# Finding the biaxial strain in the (001) plane at which CaMgHfGe2 (Cmmm) reaches a wanted density

For CaMgHfGe2 (Cmmm), we ask which biaxial strain in the (001) plane gives a density of 6.47 g/cm³, with a tolerance of 0.01 g/cm³, and answer it with PBEsol runs in VASP. Runs can be performed at -2, -1, 0, +1 and +2 %, but not at any intermediate setting.

At 0 %, the first result is 6.39 g/cm³. So far the value is too low. We know that stretching a crystal usually lowers its density, so the search continues with -1 % and obtains 6.47 g/cm³. This lies within the tolerance, which completes the search.